For Zr5CN4 (C2/m), the thickness of a film with (100) faces is varied until the mean nearest-neighbour distance comes to 2.2168 Å, within 0.0060 Å. The calculations use PBEsol in Quantum ESPRESSO. Calculations are limited to 4.7, 9.3, 14 and 18.7 Å.

The first run, at 14 Å, gives 2.1999 Å. Since one run cannot show the direction, and the value is below the target, the next run is at 18.7 Å. It yields 2.2169 Å. That meets the target of 2.2168 Å. Search complete.